We search 12 crystals of three elements for a Debye temperature of 218 K, within 20 K. Candidates are calculated one by one with PET-OMat-S in UPET 0.3.1. The table below shows the volume per atom of each candidate, as found in earlier calculations.

```
candidate,structure,volume per atom (Å³)
NbVN2,Pmm2,9.9
Ta5SiB2,I4/mcm,14.1
Li5BrCl4,R-3m,17.8
AlGa5As6,R3,23.8
Nb2W3Mo2,C2/m,16.6
FeSbO3,R3m,13.8
Co3Ni3Sn2,Pmm2,13.0
Zr2VN3,P-3m1,11.1
LiAuI2,R3m,34.0
Ni4SiGe3,Pmn2_1,13.3
Ag4TeS5,I4/m,19.7
CoNi2Cu,R-3m,11.0
```

For crystals of three elements, earlier results show that a larger volume per atom mostly goes with a lower Debye temperature. This guides the choice. Starting with FeSbO3, we obtain 283 K. Since the value is too high, the next candidate has a larger volume per atom. That is Nb2W3Mo2, with 16.6 Å³. Its result is 350 K. Nb2W3Mo2 breaks the rule, since its result moved away from the target. The volume per atom alone does not decide. We continue. Since the value is too high, the next candidate has a larger volume per atom. That is Ag4TeS5, with 19.7 Å³. Its result is 208 K. So this crystal is the one. The search took three runs.